The effective electron mass of CdMoTeO6 (single layer) depends on the biaxial strain in its plane. We look for the setting that gives 1.066 mₑ, within 0.006 mₑ. Each run uses LDA in VASP. Our data set gives results at 0, +0.5, +1 and +1.5 % only.

The first run, at 0 %, gives 0.974 mₑ.

With the first run placed at the extreme end of the range and its result too low, the search could only move in one direction. +1 % was therefore tried next, giving 1.064 mₑ. This lies within the tolerance of the target, so the search ends.